Among 14 crystals that contain oxygen, I look for one with a density of 4.37 g/cm³, within 0.10 g/cm³, calculating one candidate at a time with MACE-MPA-0 in MACE 0.3.16. Each candidate's mean atomic mass, already known beforehand, is in the table below.

```
candidate   structure  mean atomic mass (u)
Fe3P2O10         C2/m                 25.96
SiGe3N4O2          P1                 33.40
Sr3HfNb2O9       Cmmm                 51.41
AlGaCuO4          R3m                 32.04
Ca2Cr2O5         Pbam                 29.35
GdSc2InO6       P-3m1                 45.80
ScGaCu2O4       P-6m2                 38.22
Ti2TaNbO8        C2/m                 41.47
BaSrHfRuO6      F-43m                 60.05
TiNb2WO8           Pm                 45.46
NaZr2BiO6       Fm-3m                 51.04
Ba2ZnHgO4          P2                 75.58
In8Te3SO8      P4/mmm                 73.07
ZrHfNb2O8        C2/m                 48.63
```

For crystals that contain oxygen, earlier results show the mean atomic mass and the density mostly rising together. I use this to pick the next candidate.

My first calculation is for SiGe3N4O2 and gives 4.05 g/cm³. The value is too low. Next is Ti2TaNbO8, with a higher mean atomic mass of 41.47 u, and it gives 6.00 g/cm³. That is too high, so I take a crystal with a lower mean atomic mass next: ScGaCu2O4, whose mean atomic mass is 38.22 u. It gives 5.12 g/cm³. I have no untried candidate left in the range that matters. The data and the search rule put the mean atomic mass of the wanted crystal between 33.40 u and 38.22 u, yet every remaining crystal lies outside that window. SiGe3N4O2 comes closest with 4.05 g/cm³.